## Screening crystals that contain barium for a target mean nearest-neighbour distance

Problem: find a crystal among 10 crystals that contain barium with a mean nearest-neighbour distance of 2.92 Å, within 0.01 Å. Method: calculate the mean nearest-neighbour distance with PBE in Quantum ESPRESSO 7.5, candidate by candidate. We already know the mean atomic mass of each candidate. The values are these:

<table>
<tr><th>candidate</th><th>structure</th><th>mean atomic mass (u)</th></tr>
<tr><td>BaCa2Ti3O9</td><td>Cmmm</td><td>33.7</td></tr>
<tr><td>Ba2Tl2CuO6</td><td>I4/mmm</td><td>76.6</td></tr>
<tr><td>BaTiO3</td><td>cubic perovskite</td><td>46.6</td></tr>
<tr><td>BaCa3Ti4O12</td><td>Im-3m</td><td>32.1</td></tr>
<tr><td>Ba3Cd2As4</td><td>C2/m</td><td>104.1</td></tr>
<tr><td>Ba2SrIrO6</td><td>Fm-3m</td><td>65.0</td></tr>
<tr><td>Ba2InReO6</td><td>Fm-3m</td><td>67.2</td></tr>
<tr><td>BaCuF3</td><td>cubic perovskite</td><td>51.6</td></tr>
<tr><td>Ba2NbInO6</td><td>P4/mmm</td><td>57.8</td></tr>
<tr><td>Ba2CdGeO5</td><td>Pmm2</td><td>60.0</td></tr>
</table>

Earlier results for crystals that contain barium show that those with a higher mean atomic mass mostly have a larger mean nearest-neighbour distance. This guides the choice. The first candidate is BaCuF3, with a mean nearest-neighbour distance of 2.32 Å. To bring the value up, we pick a crystal whose mean atomic mass is higher: Ba3Cd2As4, at 104.1 u. The result is 2.92 Å. Its value matches the target of 2.92 Å within the tolerance, and the search stops after two runs.